Among 16 crystals of three elements, we seek one with a band gap of 4.32 eV within 0.20 eV. The calculations use PBE0@PBE as implemented in GPAW, one candidate at a time. All structures had been relaxed with PBE before these calculations. The following table gives the known mean atomic mass for all candidates.

| candidate | mean atomic mass (u) |
|---|---|
| SiPbO3 (cubic perovskite) | 57 |
| Mg3PbF8 (Pm-3m) | 36 |
| BeSiN2 (I-42d) | 16 |
| HfGeTe4 (Cmc2_1) | 127 |
| AlBP2 (R3m) | 25 |
| TaSbO5 (Pm) | 55 |
| B3SbP2 (Cc) | 36 |
| Sb2Te2Se (Cm) | 116 |
| AlGaO3 (Cm) | 29 |
| Zr3N2O3 (Cmcm) | 44 |
| Na3In2Cl5 (C2/m) | 48 |
| LaNbO4 (P-4m2) | 49 |
| Na4B2O5 (C2/c) | 18 |
| CsPbI3 (Pnma) | 144 |
| Zn2SeS (P-4m2) | 60 |
| YTeF (P4/nmm) | 79 |

Earlier results for crystals of three elements show that a higher mean atomic mass mostly goes with a smaller band gap. This trend guides the choice of candidates.

Our first candidate, LaNbO4, yields 4.08 eV.

The value lies below the target, so we move to a lower mean atomic mass. Zr3N2O3 has 44 u and gives 5.00 eV.

This exceeds the target. The next candidate has a higher mean atomic mass. We choose Na3In2Cl5, with 48 u, which yields 4.19 eV.

This crystal is therefore the one sought, and the search ends.